### A wanted minimum direct gap sought among crystals of space group P3m1 that contain sulfur

Which of 10 crystals of space group P3m1 that contain sulfur has a minimum direct gap of 0.42 eV, within 0.07 eV, is determined with PBEsol in GPAW, the minimum direct gap being calculated for one candidate at a time. For each candidate, the formation energy from earlier calculations is shown in the table.

```
candidate    formation energy (eV/atom)
LiAlS2                          −1.1342
LiGaS2                          −0.9104
SrHfS3                          −1.6495
Cd5HgSeS5                       −0.5540
NaYSO                           −1.9588
Sr3SiS                          −0.7595
LiInS2                          −0.8651
Al2CS                           −0.4426
Zn3Hg3Se2S4                     −0.4543
Mg3Cd5SeS7                      −0.9207
```

Earlier results for crystals of space group P3m1 that contain sulfur indicate that a higher formation energy mostly comes with a smaller minimum direct gap, and the candidates are chosen with this in mind. A minimum direct gap of 0.54 eV is obtained for the first candidate, LiGaS2. Too high a value is obtained, so the search moves to a higher formation energy. For LiInS2, with −0.8651 eV/atom, the result is 0.59 eV. Against the rule of thumb, the result for LiInS2 lies further from the target, so other factors besides the formation energy must play a role. The search continues. As the value is too high, Sr3SiS is calculated next, its formation energy being higher at −0.7595 eV/atom. The result is 0.61 eV. For Sr3SiS, the value departs from the target against expectation. Evidently more than the formation energy matters, and further candidates are calculated. Since the target has been exceeded, Cd5HgSeS5 is chosen for its higher formation energy of −0.5540 eV/atom, and it gives 0.43 eV. With this result, the search is concluded. This crystal meets the target.